Which of 15 point defects in crystals that contain zirconium has a maximum gap near the Fermi level of 3.18 eV, within 0.10 eV? To find out, we calculate the maximum gap near the Fermi level for one candidate after another with PBEsol in the unnamed code. From previous calculations we already know the distance to the site's neighbours of each candidate. These values are listed here.

| candidate | crystal structure | defect | mean distance to neighbours (Å) |
|---|---|---|---|
| ZrHfSi2O8 | Cm | Nb-doped, cell of 36 atoms | 2.04 |
| Zr2AuIrSn2 | R3m | Fe-doped, cell of 24 atoms | 2.65 |
| BaSrZrTiO6 | P4_2/m | Hf-doped, cell of 40 atoms | 2.07 |
| ZrO2 | Pca2_1 | 6.25% Nb | 2.11 |
| ZrHfTi2S8 | Pm | Bi-doped, cell of 24 atoms | 2.74 |
| ZrHf2TiO8 | P-42m | La-doped, cell of 48 atoms | 2.41 |
| CaZrS3 | Pnma | Se-doped, cell of 40 atoms | 2.65 |
| Zr3Ni3Sb4 | I-43d | Co-doped, cell of 40 atoms | 2.61 |
| ZrHfTiGeO8 | I-4 | Nb-doped, cell of 48 atoms | 2.16 |
| ZrTiP2Cl2 | – | Ga-doped, sheet, cell of 36 atoms | 2.97 |
| SrZrTeO6 | P312 | Hf-doped, cell of 54 atoms | 2.09 |
| Ba2ZrTiO6 | Fm-3m | Cl-doped, cell of 40 atoms | 2.34 |
| Zr3HfO8 | I-42m | Nb-doped, cell of 48 atoms | 2.00 |
| BaZrO3 | cubic perovskite | Fe-doped, cell of 40 atoms | 2.00 |
| ZrHfGe2O8 | I-4 | Si-doped, cell of 24 atoms | 1.67 |

The choice is guided by a pattern seen in earlier results for point defects in crystals that contain zirconium: a larger distance to the site's neighbours mostly comes with a smaller maximum gap near the Fermi level. For Bi-doped ZrHfTi2S8, the first candidate, the calculation yields 0.65 eV. Because the result is too low, we choose Nb-doped ZrHfSi2O8 next, whose distance to the site's neighbours of 2.04 Å is smaller. Its value is 3.17 eV. With this result the search is complete, as this crystal is the one we set out to find.